# Selecting among crystals that contain indium by Debye temperature

The aim is to identify one of 10 crystals that contain indium with a Debye temperature of 555.75 K, accurate to 10.00 K, and PET-OMAD-S calculations in UPET 0.3.1 are carried out candidate by candidate. The following table records the mean atomic mass, already known for every candidate.

```
candidate	structure	mean atomic mass (u)
LaSc4InN6	C2/m	43.1
AlIn3Sb3As	Amm2	101.5
Al7InSb7As	Cm	76.9
Al3InSb4	R3m	85.4
InTlSeS	P4/mmm	107.6
Sc3In2N5	R-3m	43.5
In3P2N	I-4m2	70.1
In6Sb2AsP3	P3m1	91.7
AlIn3As4	P3m1	83.9
GaInS2	P4/mmm	62.2
```

Since earlier results for crystals that contain indium show that those with a higher mean atomic mass mostly have a lower Debye temperature, the mean atomic mass of each candidate offered a guide to where its Debye temperature would lie.

The search starts with GaInS2, for which the calculation gives 255.16 K. The value lies below the target, which points to a candidate whose mean atomic mass is lower. For LaSc4InN6, with 43.1 u, the result is 555.37 K. This value matches the target of 555.75 K within the tolerance, so this crystal is the one sought.